The target is a minimum direct gap of 1.313 eV for ScSbTe2Se (single layer), within 0.004 eV, and the variable to adjust is the biaxial strain in its plane. Each run was a calculation with r2SCAN in VASP. It should be said that runs could only be carried out at 0, +1, +2 and +4 %, and no intermediate settings were considered.

The search began with a run at 0 %, giving 1.346 eV.

The first run used the setting at one end of the available range, and the value it gave was too high. This meant that only the settings on one side of it were left to try, so the next run used +1 %, which gave 1.334 eV.

A linear estimate from the last two runs puts the target at roughly +2.8 %, so the next run was at +2 %, the closest setting available. It gives 1.315 eV.

This is close enough to 1.313 eV to meet the tolerance, and so the search ended.

For reference, every run is summarised in the following table in the order it was performed.

| strain (%) | minimum direct gap (eV) |
|---|---|
| 0 | 1.346 |
| 1 | 1.334 |
| 2 | 1.315 |